Worked problem: a target work function among films with (010) faces that contain silicon

Problem: which of 13 films with (010) faces that contain silicon has a work function of 3.75 eV, within 0.05 eV? The work function is calculated with PBEsol in VASP 6.6.1, one candidate at a time. For each candidate, earlier calculations provide the mean nearest-neighbour distance:

| candidate | crystal structure | film | mean nearest-neighbour distance (Å) |
|---|---|---|---|
| TiWSi2(010) | – | 8 Å, W at the surface | 2.618 |
| Ti2NiPtSi2(010) | P2_1/m | 7.4 Å | 2.379 |
| W3Mo2Si10(010) | Fmmm | 7.8 Å | 2.532 |
| CoNi3Si2(010) | P2_1/m | 3.7 Å | 2.310 |
| W2Si3Ge(010) | Amm2 | 6.9 Å | 2.533 |
| TiSi(010) | Cmmm | 10.3 Å | 2.617 |
| Ni2SiGe(010) | Pmc2_1 | 11.2 Å | 2.281 |
| HfCoNiSi2(010) | C2/m | 3.7 Å | 2.283 |
| NiPtSi2(010) | – | 11 Å, Si at the surface | 2.329 |
| NiSi(010) | Pmmn | 6.5 Å | 2.298 |
| ZrRuSi2(010) | Pmc2_1 | 7.1 Å | 2.476 |
| HfTiSi2(010) | Pmc2_1 | 10.2 Å | 2.496 |
| CoPtSi2(010) | Pmc2_1 | 17.7 Å | 2.283 |

Since earlier results for films with (010) faces that contain silicon mostly pair a larger mean nearest-neighbour distance with a smaller work function, this trend directs the search. For NiPtSi2(010), the first candidate, the calculation gives 4.93 eV. Since the value is too high, the search moves to a larger mean nearest-neighbour distance. The choice is TiSi(010) (2.617 Å), which gives 3.72 eV. Match found. The search is complete after two runs.